At what pressure does the density of LaYAl2O6 (P4/mmm) come to 6.149 g/cm³? A result within 0.006 g/cm³ is accepted, and each run is made with r2SCAN in VASP 6.6.1. The settings at which a calculation may be performed are restricted to 0, 1.5, 3 and 4.5 GPa.

First, the calculation is carried out at 0 GPa. The result is 6.027 g/cm³. The next setting is fixed by the observation that pressure raises the density. As the present value is too low, the run is made at 3 GPa. It gives 6.109 g/cm³.

A straight-line estimate from the last two runs gives approximately 4.5 GPa. The nearest possible setting, 4.5 GPa, is taken, and a value of 6.148 g/cm³ results. The result agrees with the target within the tolerance, so the search is stopped after three runs.